Screening films with (010) faces that contain germanium for a target density of states near the Fermi level

The aim is to find, among 9 films with (010) faces that contain germanium, a crystal whose density of states near the Fermi level is within 0.010 states/eV per atom of 0.436 states/eV per atom. Each candidate is calculated in turn with PBE in the unnamed plane-wave code.

The table lists the mean nearest-neighbour distance of each candidate from previous calculations.

| candidate | crystal structure | film | mean nearest-neighbour distance (Å) |
|---|---|---|---|
| Si3Ge3Sn2C2(010) | Cm | 7.5 Å | 2.09 |
| CoNiGe2(010) | Pmn2_1 | 21.3 Å | 2.35 |
| NiPdGe2(010) | Pmn2_1 | 11.2 Å | 2.44 |
| Ni2SiGe(010) | Pmc2_1 | 17.2 Å | 2.31 |
| WSiGe(010) | Pmmn | 16.1 Å | 2.62 |
| Hf3CoPd2Ge3(010) | Amm2 | 11.8 Å | 2.60 |
| Si5GeC2(010) | Cm | 14.2 Å | 1.90 |
| Si3Ge4Sn2C(010) | Imm2 | 7.9 Å | 2.34 |
| W2MoSi4Ge2(010) | Imm2 | 9.8 Å | 2.58 |

Since earlier results for films with (010) faces that contain germanium show that a larger mean nearest-neighbour distance mostly goes with a higher density of states near the Fermi level, the choice follows this trend. We start with W2MoSi4Ge2(010), whose density of states near the Fermi level comes out as 0.569 states/eV per atom. This is too high, so a crystal with a smaller mean nearest-neighbour distance follows: CoNiGe2(010) (2.35 Å), which gives 0.618 states/eV per atom. Contrary to the rule of thumb, the result moved away from the target with CoNiGe2(010). Factors other than the mean nearest-neighbour distance play a role, and we go on. A smaller mean nearest-neighbour distance should lower the result, so Si3Ge3Sn2C2(010) (2.09 Å) is calculated next, giving 0.166 states/eV per atom. From the last two results, a straight line suggests a mean nearest-neighbour distance of about 2.25 Å. Ni2SiGe(010), with 2.31 Å, is nearest among the rest and gives 0.441 states/eV per atom. This is the crystal sought, and the search ends.